Which of 9 crystals of space group I-4m2 reaches a Debye temperature of 562.8 K within 20.0 K? We answer this by calculating each candidate in turn with SevenNet-0 in SevenNet.

The table below lists the volume per atom of every candidate from earlier calculations.

```
candidate  volume per atom (Å³)
InAgAu2                  19.002
Mg3Se2S                  25.661
TiTaO4                   12.620
Zn4CdS5                  21.348
Zr2SiSnO8                12.527
Lu2VAsS8                 24.029
ZrNiRuSi2                14.816
Cu4SiGeO8                11.294
TaNbB2O8                  9.150
```

The search draws on earlier results for crystals of space group I-4m2, in which the Debye temperature is mostly lower where the volume per atom is larger. Our first calculation, on Lu2VAsS8, returns 186.5 K. Too low. The next candidate, TiTaO4, has a smaller volume per atom (12.620 Å³) and yields 339.6 K. Since the value lies below the target, we choose a smaller volume per atom and calculate Cu4SiGeO8 (11.294 Å³), which gives 393.1 K. The value falls short, so we move to TaNbB2O8, with a smaller volume per atom of 9.150 Å³. It returns 737.0 K. After four runs, the search ends without a match. The results so far and the search rule place the volume per atom of the wanted crystal between 9.150 Å³ and 11.294 Å³, yet none of the untried candidates falls in that range. The closest result belongs to Cu4SiGeO8, at 393.1 K.